The task is to find a density of 6.5 g/cm³, within 0.2 g/cm³, among 11 crystals of space group Im-3m. Candidates are calculated one at a time using PBEsol in VASP 6.6.1. For every candidate, the mean atomic mass is known beforehand and given below.

<table>
<tr><th>candidate</th><th>mean atomic mass (u)</th></tr>
<tr><td>Ti3AlCu4</td><td>53</td></tr>
<tr><td>Y4In3Cu</td><td>95</td></tr>
<tr><td>Al4Co3Os</td><td>59</td></tr>
<tr><td>In7Pd3</td><td>112</td></tr>
<tr><td>Al4NiRh3</td><td>59</td></tr>
<tr><td>Al7Pd3</td><td>51</td></tr>
<tr><td>YAl4Ni3</td><td>47</td></tr>
<tr><td>AlGa3Ir4</td><td>126</td></tr>
<tr><td>Ta3NbFe12</td><td>82</td></tr>
<tr><td>Ga7Pd3</td><td>81</td></tr>
<tr><td>Mg4TlAg3</td><td>78</td></tr>
</table>

The choice is guided by earlier results for crystals of space group Im-3m: where the mean atomic mass is higher, the density is mostly higher as well.

The first result, for YAl4Ni3, is 5.3 g/cm³. To raise the value, the next candidate has a higher mean atomic mass. This is Al4Co3Os at 59 u, giving 8.3 g/cm³. The result exceeds the target. We move to a lower mean atomic mass and take Al7Pd3 (51 u), which yields 5.1 g/cm³. From the last two results, a linear estimate points to a mean atomic mass of roughly 54 u. Among those left, Ti3AlCu4 is closest with 53 u. It returns 6.4 g/cm³. This crystal falls within the tolerance and is therefore the match. The search took four runs.